The aim is to find the pressure that brings the effective hole mass of YGaIn2N4 (Pm) to 1.752 mₑ with a tolerance of 0.009 mₑ. Calculations are carried out at the r2SCAN level in VASP. Runs are available exclusively at 0, 1.5, 3 and 6 GPa, and no intermediate settings were examined.

Starting at 0 GPa, we obtain 1.925 mₑ.

With the extreme setting yielding an excessive value in the first run, the remaining candidates all lie on a single side. The subsequent calculation at 1.5 GPa returns 1.884 mₑ.

A straight line through the last two runs reaches the target at approximately 6.3 GPa. The nearest available setting, 6 GPa, gives 1.752 mₑ.

This value meets the target within the tolerance, and no further calculations are required.

The runs described above are listed below in the order in which they were carried out.

```
pressure (GPa)  hole mass (mₑ)
0                        1.925
1.5                      1.884
6                        1.752
```